Progress report: searching crystals that contain barium for a given minimum direct gap

My aim is a crystal among 11 crystals that contain barium with a minimum direct gap of 2.82 eV, give or take 0.20 eV. I run HSE06@PBE calculations in GPAW for one candidate after another. The crystal structures used here had already been relaxed with PBE before I ran these calculations. Here is the mean atomic mass of every candidate, known in advance.

| candidate | structure | mean atomic mass (u) |
|---|---|---|
| Ba2SrZr3O9 | P-3m1 | 52.0 |
| Ba2NF | P-3m1 | 76.9 |
| BaPbSO | R3m | 98.1 |
| Cs2BaPbI6 | P4/mmm | 137.2 |
| Ba2TaAlO6 | P4/mmm | 57.9 |
| BaCl2 | fluorite | 69.4 |
| BaSnF6 | R-3 | 46.3 |
| Ba2TeO | R-3m | 104.6 |
| BaZrAl2O6 | I-42m | 37.9 |
| BaCO3 | Pnma | 39.5 |
| Ba3Zr2HfO9 | P4/mmm | 61.1 |

Earlier results for crystals that contain barium show that those with a higher mean atomic mass mostly have a smaller minimum direct gap, and I used this to guide my choice. First I calculated Ba2TaAlO6, and the minimum direct gap is 3.20 eV. The value is above the target. I therefore chose Ba3Zr2HfO9, with its higher mean atomic mass of 61.1 u, and got 5.29 eV. Against the rule of thumb, Ba3Zr2HfO9 took the result further from the target. The mean atomic mass is clearly not the only factor, and the search goes on. Since the result is too high, I moved to BaPbSO, whose mean atomic mass is higher at 98.1 u. The result is 2.72 eV. I therefore ended the search here, since this is the crystal I set out to find.